Searching films with (010) faces for a chosen ionisation energy

Here the question is which of 12 films with (010) faces reaches an ionisation energy of 5.6 eV, within 0.1 eV. The candidates are calculated with r2SCAN in VASP, one at a time. We begin with what is already known. Earlier calculations provide the band gap for every candidate, and these values are collected here.

```
candidate	crystal structure	film	band gap (eV)
Cd2Hg3Te3Se2(010)	Cm	4.6 Å	1.784
AlIn2Sb3(010)	Imm2	6.8 Å	0.477
YNbO4(010)	C2/c	16.4 Å	3.821
Ga6As5P(010)	Cm	17.9 Å	1.181
Pb4Te2SeS(010)	C2/m	4.4 Å	1.691
Ba3P4(010)	Fdd2	13.8 Å	0.674
Na3PN2O6(010)	Imm2	15.7 Å	2.721
Sc3AlInN5(010)	Imm2	4.5 Å	1.567
Al4GaAsP4(010)	Cm	3.9 Å	2.485
HfSiO4(010)	Cmmm	16.4 Å	2.010
GeSnTe2(010)	Cm	12.9 Å	0.811
AlGaInAs3(010)	Imm2	10.3 Å	1.061
```

Since earlier results for films with (010) faces show that a larger band gap mostly goes with a higher ionisation energy, we can use the band gap to guide the choice.

Our first choice is Pb4Te2SeS(010), and its ionisation energy turns out to be 4.9 eV. Below the target: a larger band gap is needed, and HfSiO4(010), at 2.010 eV, gives 7.3 eV. Joining the last two results with a straight line points to a band gap near 1.784 eV. The closest remaining candidate is Cd2Hg3Te3Se2(010), at 1.784 eV, which yields 5.5 eV. With this result the search ends: this crystal is the one that was looked for.